## Search among crystals that contain germanium by formation energy

This section searches 13 crystals that contain germanium for one with a formation energy of -0.9485 eV/atom, within 0.0800 eV/atom, calculating one candidate at a time with PBEsol in VASP.

For each candidate, earlier calculations provide the volume per atom:

```
candidate   structure  volume per atom (Å³)
Zn2CuAuGe2        R3m                 16.99
MnCoGe       P6_3/mmc                 11.73
Hf3SiGe2N8       C2/m                 11.27
BaMnGe2        I4/mmm                 23.03
Ge3C5           P-43m                 10.10
Si2Ge              Pm                 19.76
Hf5GeN8         F-43m                 12.47
SiGeSn             Cm                 25.29
GeSn3O8          Cmmm                 11.49
Hf2Si3Ge           C2                 16.10
NiRuGe4          R-3m                 15.93
HfGe3O8            P2                  9.90
Si5Ge4Sn3        P3m1                 24.20
```

In earlier results for crystals that contain germanium, those with a larger volume per atom were mostly the ones with a higher formation energy. This is used to pick the next candidate. First comes SiGeSn, whose formation energy comes out as 0.0678 eV/atom. With the value above the target, Si2Ge is tried next for its smaller volume per atom of 19.76 Å³. The result is 0.2943 eV/atom. With Si2Ge, the result moved away from the target, so factors other than the volume per atom play a part. The search goes on. For MnCoGe, chosen for its smaller volume per atom of 11.73 Å³ after a result that was too high, the calculation gives -0.2332 eV/atom. The next candidate, HfGe3O8, has a smaller volume per atom (9.90 Å³), as the last result was too high. It gives -2.1950 eV/atom. According to a straight line through the last two results, the target corresponds to a volume per atom near 11.06 Å³. Hf3SiGe2N8, whose volume per atom of 11.27 Å³ is closest among those left, yields -0.9289 eV/atom. This is the crystal that was looked for, and the search ends here.